# Finding the shear strain between [0001] and [11-20] that gives LaAlO3 (R-3c) a target minimum direct gap

This workflow searches for the shear strain between [0001] and [11-20] that brings the minimum direct gap of LaAlO3 (R-3c) to 4.31 eV (tolerance 0.02 eV). Each run is an r2SCAN calculation in VASP 6.6.1. Only the settings 0, +1.5, +3 and +4.5 % are available for runs in this workflow.

Starting at +4.5 % gives a value of 4.02 eV. With the first run at the limit of the range giving too low a value, the remaining settings all lie on one side of it. Of these, +1.5 % is taken next. The result is 4.30 eV. With this value inside the tolerance, the workflow finishes.